# Selecting a crystal from crystals of two elements by its density

The task is to identify, among 11 crystals of two elements, a crystal whose density equals 15.5 g/cm³ within 0.5 g/cm³. Calculations are performed with r2SCAN-L in VASP for one candidate at a time. The candidates are listed below together with their mean atomic mass, which is known beforehand.

| candidate | structure | mean atomic mass (u) |
|---|---|---|
| AlS | rock salt | 29.5 |
| Hf3Pt | Pm-3n | 182.6 |
| In2Ir | P4/mmm | 140.6 |
| GeSe2 | P3_121 | 76.9 |
| AuPd | Fd-3m | 151.7 |
| Si7C | C2/m | 26.1 |
| Cu3Pt | I4/mmm | 96.4 |
| VMo | Cmmm | 73.4 |
| Hf2S | P6_3/mmc | 129.7 |
| TaAl5 | R32 | 52.6 |
| Li2O | antifluorite | 10.0 |

For crystals of two elements, earlier results indicate that a higher mean atomic mass mostly comes with a higher density, so the next candidate is picked accordingly.

The calculation for Hf2S, the first candidate, yields 11.2 g/cm³.

The result is below the target, so we continue with Hf3Pt, a candidate with a higher mean atomic mass (182.6 u), and obtain 15.5 g/cm³.

That agrees with the target of 15.5 g/cm³ closely enough, so this is the crystal in question, and the search stops.